### A target maximum gap near the Fermi level among point defects in crystals that contain selenium

Out of 13 point defects in crystals that contain selenium, one with a maximum gap near the Fermi level of 1.638 eV is sought, within 0.100 eV. Each candidate is calculated in turn with HISS in the unnamed plane-wave code. Known values of the distance to the site's neighbours, from earlier calculations, are listed for each candidate below.

| candidate | crystal structure | defect | mean distance to neighbours (Å) |
|---|---|---|---|
| Zn3Hg2Se5 | R3m | Cd-doped, cell of 30 atoms | 2.639 |
| CuAgHgSiSe4 | I-4 | Bi-doped, cell of 32 atoms | 2.832 |
| MgSe | zinc blende | S-doped, cell of 54 atoms | 2.477 |
| PbSe2 | I4/mcm | S-doped, cell of 24 atoms | 2.214 |
| Sc2Se3 | R-3 | Sn-doped, cell of 40 atoms | 2.797 |
| Cd5HgSe5S | R3 | Mg-doped, cell of 24 atoms | 2.559 |
| Bi2SeO2 | I4/mmm | Si-doped, cell of 25 atoms | 3.536 |
| MgPSe3 | – | Te-doped, sheet, cell of 40 atoms | 2.397 |
| Zn3Cd2Se4S | R3m | Mg-doped, cell of 40 atoms | 2.481 |
| SnPb3Se4 | Pmn2_1 | Ge-doped, cell of 32 atoms | 3.011 |
| CdHg2Se2S | Cmc2_1 | As-doped, cell of 36 atoms | 2.643 |
| Cu2ZnSnSe4 | I-42m | Nb-doped, cell of 40 atoms | 2.477 |
| InAgSe2 | I-42d | S-doped, cell of 40 atoms | 2.525 |

Previous results for point defects in crystals that contain selenium suggest a link: a larger distance to the site's neighbours mostly comes with a smaller maximum gap near the Fermi level. The choice of candidates follows this.

The search starts with Sn-doped Sc2Se3, which gives 0.971 eV.

Too low. The search moves to a smaller distance to the site's neighbours and takes Mg-doped Cd5HgSe5S (2.559 Å). Its result is 1.848 eV.

A straight line through the last two results puts the target at a distance to the site's neighbours of about 2.616 Å. Of the remaining candidates, Cd-doped Zn3Hg2Se5 comes nearest, with 2.639 Å, and gives 1.077 eV.

No match was found. Judging by the results so far and the rule behind the search, the distance to the site's neighbours of the wanted crystal should lie between 2.559 Å and 2.639 Å. No candidate left to try has a distance to the site's neighbours in that interval. The closest was Mg-doped Cd5HgSe5S, at 1.848 eV.